Which of 8 crystals of three elements has a band gap of 3.082 eV, within 0.100 eV? We calculate the band gap for one candidate at a time with revTPSS in VASP. The structures used here come from a prior relaxation with PBEsol. We already know the mean atomic mass of each candidate, collected in the table below.

```
candidate         mean atomic mass (u)
HfVO4 (Pc)                        48.9
TaNbN2 (P-6)                      75.5
NaClO3 (P2_1/m)                   21.3
AlIn2Sb3 (Imm2)                  103.7
W3Si5Ge (Cm)                      85.0
ZnGeP2 (I-42d)                    50.0
Ti3WC4 (R-3m)                     46.9
SiGeO4 (P-42_1m)                  27.5
```

Earlier results for crystals of three elements show that those with a higher mean atomic mass mostly have a smaller band gap, which helps guide the choice here. Starting with AlIn2Sb3, the calculation gives 0.470 eV. Since the result is below the target, the next candidate should have a lower mean atomic mass. We pick TaNbN2 (75.5 u), which gives 0.000 eV. Contrary to expectation, TaNbN2 takes us further from the target. The mean atomic mass is evidently not the whole story, and the search continues. Since the result is below the target, the next candidate should have a lower mean atomic mass. We pick SiGeO4 (27.5 u), which gives 3.072 eV. That settles it: this is the crystal the search set out to find.